This search looked for the pressure that gave Ga2SeS (P-6m2) a volume per atom of 22.527 Å³, within 0.080 Å³. The volume per atom was calculated with PBE+D3(BJ), using GPAW. Runs were possible only at the settings 0, 1, 2 and 3 GPa, so the calculations were limited to these values.

A first run was made at 3 GPa. It gave 21.563 Å³. At this point the value was too low. From physics, pressure lowers the volume per atom. Following this, 2 GPa was run next and gave 21.997 Å³.

From a straight line through the two most recent runs, the target lay at about 0.8 GPa. The next run was made at 1 GPa, the nearest available setting, and gave 22.514 Å³. This was within the tolerance of the target, so the search ended.